# Finding the right biaxial strain in the (001) plane for a target density in PdPt3Si3Ge (Pm)

Using PBE in the unnamed code, I looked for the biaxial strain in the (001) plane at which the density of PdPt3Si3Ge (Pm) equals 11.10 g/cm³ to within 0.02 g/cm³. The settings available to me were limited to -0.8, 0, +0.8 and +1.6 %.

I began with 0 %, which gives 11.23 g/cm³. So far the value was too high. It is well established that stretching a crystal usually lowers its density, so the next setting to try was +1.6 %, and it gave 11.06 g/cm³. The target falls somewhere between 0 % and +1.6 %. At +0.8 %, between the two, I get 11.15 g/cm³. Neither +0.8 % nor +1.6 % comes close enough, even though these neighbouring settings bracket the target of 11.10 g/cm³. Of the two, +1.6 % gets nearer, with 11.06 g/cm³. Drawing a straight line between their results, I estimate the target would be reached at about +1.24 %.